Calculations with PBE (VASP 6.6.1) were used to establish which pressure brings the lattice parameter a of InCu3Ag2Sn2 (Pm) to 5.361 Å, with a tolerance of 0.003 Å. Runs are restricted to 0, 1.5, 3 and 4.5 GPa.

Starting at 0 GPa, the calculation yields 5.426 Å. It is known that pressure usually shortens the lattice parameters. With the current value too high, 1.5 GPa is chosen next and yields 5.404 Å.

A straight line through the last two runs reaches the target at about 4.4 GPa. The nearest available setting is 4.5 GPa, which gives 5.360 Å. Since this is within the tolerance, no further runs are needed, and the search is complete after three runs.